Calculations with SevenNet-0 in SevenNet are used to find the biaxial strain in the (010) plane that brings the volume per atom of FeNiPdPt (Pmmm) to 13.408 Å³, within 0.020 Å³. Calculations can be done at -3.6, -2.4, -1.2 and 0 % and at no other setting.

The first run, at 0 %, gives 13.548 Å³. It is known that stretching a crystal usually gives it more volume. With the current value too high, the search continues at −2.4 %, which yields 13.341 Å³. A straight line through the two latest results crosses the target near −1.6 %. The closest available setting is −1.2 %, and it yields 13.452 Å³. The results for the adjacent settings −2.4 % and −1.2 % enclose 13.408 Å³, yet each lies outside the tolerance. The closest result belongs to −1.2 % and amounts to 13.452 Å³. Joining the two results by a straight line gives an estimate of about −1.7 % for the target.